Searching crystals of space group P-4m2 for a given band gap

Calculations with PBE0 in PySCF are run on 9 crystals of space group P-4m2 in turn. The aim is a band gap of 3.88 eV. The tolerance is 0.10 eV. r2SCAN was used for an earlier relaxation of the crystal structures. The search uses the known mean atomic mass of each candidate, given below.

```
candidate,mean atomic mass (u)
HfGeO4,52.5
AlGaIn2Sb4,101.7
HfSiO4,45.1
YNbO4,41.0
SiGe3,61.5
AlBP2,24.9
In3AgAs2Te2,107.2
HfSnO4,60.2
Al2SbAs,62.7
```

The choice of candidates is guided by earlier results for crystals of space group P-4m2. In these, the band gap is mostly smaller when the mean atomic mass is higher. The search begins with In3AgAs2Te2, which gives a band gap of 0.00 eV. The value is too low. YNbO4 is calculated next, because its mean atomic mass of 41.0 u is lower. The result is 3.86 eV. The sought crystal has been found. No further candidates are checked.